# Screening crystals that contain sulfur for a target effective electron mass

Here we search among crystals. There are 9 crystals that contain sulfur to choose from. We want an effective electron mass of 0.17 mₑ (within 0.02 mₑ). Each calculation uses Quantum ESPRESSO 7.5 with rev-vdW-DF2 and covers one candidate. Each candidate's band gap is known from earlier calculations. The table lists them.

| candidate | structure | band gap (eV) |
|---|---|---|
| Zn3Bi2S2Cl8 | C2/m | 2.6 |
| Sb4Se3S3 | Pmc2_1 | 0.9 |
| As4Te3S3 | Cm | 0.4 |
| GePbS2 | Pmc2_1 | 1.1 |
| AgCSN | P2_1/m | 1.9 |
| As2S3 | P2_1/c | 1.6 |
| PtSnS4 | C2/m | 0.7 |
| W4Te7S | Pm | 0.6 |
| Ge4Te2SeS | P1 | 0.6 |

In earlier results for crystals that contain sulfur, band gap and effective electron mass mostly rise together. So we pick candidates by their band gap.

We begin with Zn3Bi2S2Cl8. Its calculated effective electron mass is 0.71 mₑ.

Above the target, so the next candidate should have a smaller band gap. GePbS2, at 1.1 eV, gives 0.32 mₑ.

Since the value exceeds the target, the next candidate should have a smaller band gap. This is Ge4Te2SeS, at 0.6 eV, which yields 0.23 mₑ.

Too high, so the next pick has a smaller band gap. That is As4Te3S3, at 0.4 eV, and it comes out at 0.16 mₑ.

This crystal is the one we were looking for.